The density of crystals of space group C222 and the search for a wanted value

The question here is which of 10 crystals of space group C222 has a density of 5.35 g/cm³, within 0.20 g/cm³. The density is calculated with PET-OMat-S in UPET, for one candidate at a time. The mean atomic mass is already known for every candidate and is listed in the table below.

| candidate | mean atomic mass (u) |
|---|---|
| ZrTi2NbSi6Ge2 | 49.47 |
| Co2NiCu2Ru3 | 75.86 |
| HfTi2MoO8 | 41.51 |
| GaAlSb2 | 85.06 |
| Si8SnC3 | 31.62 |
| Ge2BiSb3S8 | 69.71 |
| Ti2NbMoO8 | 34.38 |
| TaW2Ge6 | 109.38 |
| Cr2MoGe6 | 70.64 |
| ZrHf2TiO8 | 52.01 |

In earlier results for crystals of space group C222, the mean atomic mass and the density have mostly risen together, so that a higher mean atomic mass points to a higher density. This serves as a guide for the search.

For the first candidate, ZrHf2TiO8, the density is found to be 6.33 g/cm³. The value is above the target, and the next candidate is therefore HfTi2MoO8, whose mean atomic mass of 41.51 u is lower. Its result is 5.39 g/cm³. This meets the target 5.35 g/cm³ within the tolerance, and the search among the crystals concludes after two runs.